Band gap of crystals that contain tellurium and selection of a candidate

A crystal with a band gap of 1.35 eV, within a tolerance of 0.10 eV, is sought among 11 crystals that contain tellurium. Calculations are performed one crystal at a time, with B3LYP in VASP 6.6.1. The crystal structures used here had previously been relaxed with r2SCAN. The mean atomic mass is known for all candidates, as shown in the table.

```
candidate      structure  mean atomic mass (u)
Zn4Te2SeS           P3m1                  78.5
SrMgTe2             R-3m                  91.8
ZnCdTe2             P3m1                 108.2
Mg8TeSe3S4          P3m1                  42.9
Ca4Te3Se           P-4m2                  77.8
Mg4Te3Se           P-4m2                  69.9
HgCdTe2             P3m1                 142.1
ZnInAsTe             R3m                  95.7
ZnAu2GeTe2Se2         P1                 118.1
Zn5HgTe3S3          P3m1                  83.9
Mg5PbTe2Se4           Cm                  75.0
```

For crystals that contain tellurium, earlier results indicate that the band gap is mostly smaller where the mean atomic mass is higher. The candidates are chosen on this basis. The search begins with Mg8TeSe3S4, giving 2.67 eV. As the last result is too high, Zn4Te2SeS, with a higher mean atomic mass (78.5 u), was calculated next and gave 1.58 eV. A straight line through the last two results put the target at a mean atomic mass of about 86.0 u. Of the remaining candidates, Zn5HgTe3S3 came nearest (83.9 u) and gave 1.28 eV. The value falls within the tolerance, so the search was stopped at this crystal.